### Search among single layers that contain tellurium for a set minimum direct gap

Which of these 12 single layers that contain tellurium has a minimum direct gap of 1.7 eV, within 0.1 eV? We calculate the minimum direct gap one candidate at a time, using r2SCAN+rVV10 in VASP 6.6.1.

From earlier calculations, the mean nearest-neighbour distance of every candidate is known. It is listed below.

| candidate | mean nearest-neighbour distance (Å) |
|---|---|
| PbSb2Te4 | 3.08 |
| SiTe2 | 2.52 |
| SnSb2Te4 | 3.06 |
| GaBi2SbTe6 | 2.91 |
| MoTeS | 2.52 |
| Ge2BiSb3Te8 | 2.95 |
| SnPbTe2 | 2.95 |
| Mo2Te3S | 2.56 |
| GaTeCl | 2.33 |
| SnSb2Te2Se2 | 2.90 |
| Sb4Te2Se3S | 2.84 |
| GeSb2Te4 | 2.96 |

Earlier results on single layers that contain tellurium are used here. In that group, the minimum direct gap is mostly smaller where the mean nearest-neighbour distance is larger.

Start: SnSb2Te2Se2, with a minimum direct gap of 0.6 eV. Too low. We choose SiTe2, with a smaller mean nearest-neighbour distance of 2.52 Å. It gives 1.7 eV. This is the crystal that was looked for. The search ends after two runs.